This search addresses the pressure at which In2Cu2TeS3 (C2) attains a minimum direct gap of 0.47 eV (tolerance 0.01 eV), using VASP at the r2SCAN level. Only the settings 0, 1, 2, 3 and 4 GPa were accessible to the calculations.

The search is started at 4 GPa, where 0.51 eV is obtained. The value from the first run at an extreme setting was found to be too high, which left settings on one side only. 3 GPa was taken next and gave 0.47 eV. With this value, the target of 0.47 eV is reached within the tolerance after two runs, and the search was stopped.